## Searching crystals of space group R-3m for a target Debye temperature

We sought, among 9 crystals of space group R-3m, one with a Debye temperature of 293.28 K, within 8.00 K. The Debye temperature was calculated for one candidate at a time, using PBEsol in the unnamed plane-wave code. The mean atomic mass of each candidate is already known and listed below.

| candidate | mean atomic mass (u) |
|---|---|
| TaSiGe2 | 88.57 |
| LiNiO2 | 24.41 |
| Y4Se3 | 84.65 |
| Ir3Sn2S2 | 125.46 |
| Sn8Te4SeS3 | 102.20 |
| SnN3 | 40.18 |
| AlInAu2O4 | 74.97 |
| Cs4ZrHfI12 | 129.12 |
| BaHfAs2 | 116.42 |

In earlier results for crystals of space group R-3m, those with a higher mean atomic mass were mostly found to have a lower Debye temperature, and the candidates were selected accordingly.

1. With AlInAu2O4 as the first candidate, the Debye temperature is 312.94 K.
2. With the value above the target, we turned to Y4Se3, whose mean atomic mass is higher at 84.65 u, giving 288.74 K.

The search among crystals stopped here, with the sought crystal identified after two runs.